Target: formation energy of −0.44 eV/atom, tolerance 0.09 eV/atom, among 11 crystals that contain lithium. Formation energy is computed per candidate, using WC in Quantum ESPRESSO. For each candidate, mean nearest-neighbour distance is already known from earlier calculations:

| candidate | mean nearest-neighbour distance (Å) |
|---|---|
| Li2InPt (F-43m) | 2.73 |
| Li2InPd (F-43m) | 2.74 |
| Li2InNi (F-43m) | 2.65 |
| LiSc (P4/mmm) | 2.96 |
| LiHS (Pmc2_1) | 1.73 |
| NaLiZnS2 (I-4m2) | 2.54 |
| LiTaO3 (Cmcm) | 1.90 |
| LiTaO3 (R3c) | 1.95 |
| LiMgAgSn (F-43m) | 2.89 |
| LiMgAuSn (F-43m) | 2.87 |
| LiMgPtSn (F-43m) | 2.79 |

Earlier results on crystals that contain lithium show a trend: where mean nearest-neighbour distance is larger, formation energy is mostly higher. Candidates are chosen with this in mind.

1. Run 1, LiHS: −0.79 eV/atom.
2. Result too low. Next candidate LiTaO3 (Cmcm), mean nearest-neighbour distance 1.90 Å, larger than before. Result −2.57 eV/atom.
3. LiTaO3 (Cmcm) moves away from the target despite its mean nearest-neighbour distance. The rule of thumb is only rough. Result too low. Next candidate LiMgAgSn, mean nearest-neighbour distance 2.89 Å, larger than before. Result −0.30 eV/atom.
4. Result too high. Next candidate LiMgAuSn, mean nearest-neighbour distance 2.87 Å, smaller than before. Result −0.45 eV/atom.

Target met. This crystal ends the search after four runs.